**Tuning NiPtGe2 (P2_1/m) to a set strain normal to the plane through the biaxial strain in the (001) plane**

Search for NiPtGe2 (P2_1/m): at what biaxial strain in the (001) plane is the strain normal to the plane equal to -1.9 %, within 0.2 %? Each run is a MACE-MPA-0 calculation in MACE. Runs are available only at -1.5, -0.75, +0.75 and +1.5 %.

Run 1 at +0.75 % gives -1.0 %. So far the value is too high. The search moves to +1.5 % because a crystal that is stretched in a plane usually gets thinner across it. Result: -2.0 %. This is within the tolerance. The search ends.